### Search over strain along [11-20] under uniaxial stress for a specified band gap of BN (P-6m2)

At what strain along [11-20] under uniaxial stress does BN (P-6m2) have a band gap of 4.049 eV, within 0.009 eV? This is determined by calculation, using GFN1-xTB in tblite. The settings that can be calculated are -3, -1.5, 0, +1.5 and +3 %. Values in between cannot be run.

The first run, at -1.5 %, gives 4.013 eV. The result falls short of the target, but one run cannot show the trend. A second run at +1.5 % gives 3.929 eV. Drawing a straight line through the two most recent results puts the target near -2.8 %. At -3 %, the closest available setting, the result is 4.043 eV. That is close enough to the target, and the search stops at this point.